### Tuning the mean nearest-neighbour distance of V3MoO8 (Cm) by pressure

The goal is a mean nearest-neighbour distance of 1.7932 Å for V3MoO8 (Cm), within 0.0010 Å. We vary the pressure and calculate with vdW-DF-C09 in SIESTA. Calculations are available only at 0, 3, 6, 9 and 12 GPa.

The first run, at 0 GPa, gives 1.8152 Å. So far the value is too high. The next setting is 3 GPa, chosen because pressure usually brings the atoms closer together. It gives 1.8093 Å. A straight line through the last two runs reaches the target at about 11.2 GPa. The nearest available setting is 12 GPa. It gives 1.7933 Å. It matches the target of 1.7932 Å within the tolerance. No further runs are needed.

Below, the runs appear in the order in which they were carried out.

| pressure (GPa) | mean nearest-neighbour distance (Å) |
|---|---|
| 0 | 1.8152 |
| 3 | 1.8093 |
| 12 | 1.7933 |